This section locates, by MACE-MPA-0+D3(BJ) calculations in MACE 0.3.16, the share of Sb replaced by P for which the lattice parameter c of Al2SbAs (R3m) equals 6.805 Å within 0.020 Å. Calculations are available only at 0, 33.3, 66.7 and 100 %.

A first run at 66.7 % returns 6.920 Å.

With the value too high and only one point available, the direction is unclear. A second run at 100 % gives 6.809 Å. The result meets the target of 6.805 Å within the tolerance, ending the search after two runs.